We seek a crystal with a density of 2.9 g/cm³, within 0.1 g/cm³, among 12 crystals of space group Cm. Each candidate is calculated in turn with PBE+D3(BJ), using VASP. The mean atomic mass is already known for every candidate. The table below lists it.

```
candidate	mean atomic mass (u)
Ga3In5Te3Se5	97.56
In3Sb3Te5SeS3	101.53
ZnBe2CdSe4	63.96
ReMoTe4	132.09
Br2Cl3F3	40.39
Ti2As3P2Cl3	48.88
Hf4Se5S3	100.42
WMo2Se4S2	83.97
WMo2Se2S4	73.55
ZnFeAsCl	57.90
Sn3Se4S2	81.79
Bi2Sb4Te8Se	133.65
```

Earlier work on crystals of space group Cm links the mean atomic mass to the density. Where the mean atomic mass is higher, the density is mostly higher as well. This guides the selection. The search starts with WMo2Se2S4, which gives 6.7 g/cm³. This result is too high. A crystal with a lower mean atomic mass is taken next. This is Br2Cl3F3, with a mean atomic mass of 40.39 u, and it gives 2.9 g/cm³. This crystal is therefore the one sought, and the search ends.